Which of 9 crystals of space group I-42d has a band gap of 1.02 eV, within 0.06 eV? To answer this, the band gap is calculated for one candidate at a time with optB86b-vdW in VASP 6.6.1. The structures used had previously been relaxed with r2SCAN. The table below gives the known mean atomic mass of each candidate.

| candidate | mean atomic mass (u) |
|---|---|
| InAgSe2 | 95 |
| AlCuSe2 | 62 |
| CdSnAs2 | 95 |
| LiInTe2 | 94 |
| InAuTe2 | 142 |
| NaInO2 | 42 |
| InAgS2 | 72 |
| NaInSe2 | 74 |
| ZnSnSb2 | 107 |

Among crystals of space group I-42d, a higher mean atomic mass has mostly gone with a smaller band gap in earlier results, and the choice of candidates is guided by this.

The first candidate is ZnSnSb2, with a band gap of 0.00 eV.

The value is too low. A crystal with a lower mean atomic mass is taken next, InAgS2 (72 u), and gives 0.36 eV.

Too low, so the search moves to a lower mean atomic mass. NaInO2, at 42 u, yields 1.45 eV.

A straight line through the last two results puts the target at a mean atomic mass of about 54 u. Of the candidates left, AlCuSe2 comes closest (62 u), and it gives 1.02 eV.

The search therefore ends here, after four runs, with this crystal as the answer.